We look for a crystal among 10 films that contain gold with a surface energy of 1.05 J/m², to within 0.01 J/m². Each run covers one candidate, with EAM in LAMMPS.

Earlier calculations give the following mean nearest-neighbour distance for the candidates:

| candidate | crystal structure | film | mean nearest-neighbour distance (Å) |
|---|---|---|---|
| Cu4Au(10-11) | R-3m | 9.2 Å | 2.5152 |
| CoAu(110) | P4/mmm | 7.8 Å | 2.6186 |
| AgAu2Pd(11-20) | P-6m2 | 5.8 Å | 2.6978 |
| AuPt3(001) | C2/c | 4.6 Å | 2.7043 |
| Ag8Au(100) | I4/mmm | 8.6 Å | 2.8151 |
| Ag5Au4(110) | I4/mmm | 6.1 Å | 2.7933 |
| Ag2Au(10-11) | CdI2 type | 9.6 Å | 2.8090 |
| Ni2Au(100) | C2/m | 19.6 Å | 2.5589 |
| Ag3Au2(10-11) | R-3m | 9.9 Å | 2.7750 |
| Cu3Au(11-20) | R-3m | 6.7 Å | 2.5202 |

In earlier results for films that contain gold, the surface energy is mostly lower where the mean nearest-neighbour distance is larger. This is used to pick candidates. Starting with Ag3Au2(10-11), we obtain a surface energy of 1.09 J/m². Too high. We move to a larger mean nearest-neighbour distance and take Ag5Au4(110) (2.7933 Å), which gives 1.21 J/m². Contrary to the rule of thumb, Ag5Au4(110) moved the result away from the target. Mean nearest-neighbour distance alone does not decide it, and we go on. Since the value is too high, we pick Ag8Au(100), whose mean nearest-neighbour distance is larger at 2.8151 Å. The result is 1.05 J/m². The calculation for Ag8Au(100) gives 1.05 J/m², meeting the target. The search ends after three runs.